Crystals of two elements: search by volume per atom

Among 11 crystals of two elements, one with a volume per atom of 26.79 Å³ (tolerance 0.50 Å³) is wanted. Candidates are calculated singly with PBE in VASP. The mean atomic mass of each candidate is already known:

| candidate | structure | mean atomic mass (u) |
|---|---|---|
| SnSb3 | I4/mmm | 121.00 |
| Be2S3 | C2 | 22.84 |
| Ga2B | I4_1/amd | 50.09 |
| MnSn2 | I4/mmm | 97.45 |
| KBr | rock salt | 59.50 |
| CsH6 | P1 | 19.85 |
| Si2Ge3 | I-4 | 54.81 |
| Hf5F | P-6m2 | 151.91 |
| Al3P2 | P-6m2 | 28.58 |
| TiB5 | F-43m | 16.99 |
| Sn3Se | Cu3Au type | 108.78 |

The choice of candidate follows a trend seen in earlier results for crystals of two elements: a higher mean atomic mass mostly comes with a larger volume per atom. First, SnSb3 is calculated, giving a volume per atom of 28.14 Å³. The result is above the target. We move to a lower mean atomic mass and try Sn3Se (108.78 u), which gives 26.83 Å³. It is the crystal that was looked for, found after two runs.